Adjusting the density of BP (zinc blende) by share of B replaced by Al

This section follows a search for the share of B replaced by Al at which the density of BP (zinc blende) equals 2.87 g/cm³ within 0.03 g/cm³, using SevenNet-l3i5 in SevenNet. We cannot choose the setting freely, because runs are possible only at 0, 25, 50, 75 and 100 %.

The first run, at 25 %, gives 2.94 g/cm³. The result is too high, but from one point we cannot yet see the direction. A second run at 50 % gives 2.79 g/cm³. The settings 25 % and 50 % are neighbours in the available range, and the target of 2.87 g/cm³ lies between their results, yet neither result falls within the tolerance. The closer of the two is 25 %, with 2.94 g/cm³. A straight line between the two results reaches the target at about 37 %.